The question is at which biaxial strain in the (0001) plane the mean nearest-neighbour distance of Na3LiICl3 (R3m) reaches 2.828 Å, to within 0.002 Å. Calculations with VASP at the PBEsol level are used to answer it. Calculations are, however, available only at -1, 0, +1 and +2 %, so the answer must be drawn from these settings alone.

A first calculation at 0 % produces 2.804 Å. It is known that stretching a crystal usually moves its atoms apart. As the result obtained so far is too low, the search moves accordingly to +1 %, where the value is 2.817 Å.

A straight line through the last two runs reaches the target at about +1.8 %. The nearest available setting is +2 %, which gives 2.829 Å. This agrees with the target of 2.828 Å to within the tolerance, and the search ends after three runs.